**Data for NaLiMg2F6 (Amm2): mean nearest-neighbour distance against pressure**

At which pressure does the mean nearest-neighbour distance of NaLiMg2F6 (Amm2) reach 1.9469 Å, within 0.0020 Å? This is determined by calculations with LDA in SIESTA 5.4.2. No settings other than 0, 2.5, 5 and 10 GPa were considered in the calculations.

The search is started at 2.5 GPa, where 1.9791 Å is obtained. The next run used 5 GPa, which gave 1.9676 Å. This setting was chosen on the side indicated by physics, since pressure usually brings the atoms closer together and the preceding value was too high. The last two runs, joined by a straight line, place the target at about 9.5 GPa. At 10 GPa, the nearest setting available, 1.9468 Å is obtained. The target 1.9469 Å is thereby reached within the tolerance, and no further runs were made.